## Selection of a crystal with a specified maximum zone-centre phonon frequency without LO shift from crystals that contain barium

The question addressed was which of 14 crystals that contain barium attains a maximum zone-centre phonon frequency without LO shift of 231 cm⁻¹, within 30 cm⁻¹. The maximum zone-centre phonon frequency without LO shift was calculated successively for single candidates, using PET-OMAD-S with UPET.

Known values of the mean atomic mass for the candidates are listed as follows.

<table>
<tr><th>candidate</th><th>structure</th><th>mean atomic mass (u)</th></tr>
<tr><td>Ba2Cu2SbP</td><td>P-6m2</td><td>92</td></tr>
<tr><td>BaPdTe</td><td>I4_1md</td><td>124</td></tr>
<tr><td>BaO</td><td>zinc blende</td><td>77</td></tr>
<tr><td>BaHgAs</td><td>P6_3/mmc</td><td>138</td></tr>
<tr><td>BaLaSi4</td><td>P2/m</td><td>65</td></tr>
<tr><td>BaLiBi</td><td>P6_3/mmc</td><td>118</td></tr>
<tr><td>BaHCl</td><td>P6_3/mmc</td><td>58</td></tr>
<tr><td>BaZn2P2</td><td>I4/mmm</td><td>66</td></tr>
<tr><td>BaGa2</td><td>P4/nmm</td><td>92</td></tr>
<tr><td>Ba2GaPO6</td><td>Pmm2</td><td>47</td></tr>
<tr><td>BaAl2C2</td><td>P-3m1</td><td>43</td></tr>
<tr><td>BaZrAg2Sb4</td><td>P4mm</td><td>116</td></tr>
<tr><td>BaSrPd4As4</td><td>C2/m</td><td>95</td></tr>
<tr><td>Ba2RuH6</td><td>Fm-3m</td><td>42</td></tr>
</table>

Since, for crystals that contain barium, a higher mean atomic mass has mostly been accompanied by a lower maximum zone-centre phonon frequency without LO shift in earlier results, candidates are chosen with this in view. The search was started with BaSrPd4As4. Its maximum zone-centre phonon frequency without LO shift was found to be 198 cm⁻¹. The value falls short of the target. Accordingly, Ba2Cu2SbP, whose mean atomic mass is lower at 92 u, was calculated next and yielded 215 cm⁻¹. The target of 231 cm⁻¹ is thus met within the tolerance, and the search is concluded after two runs.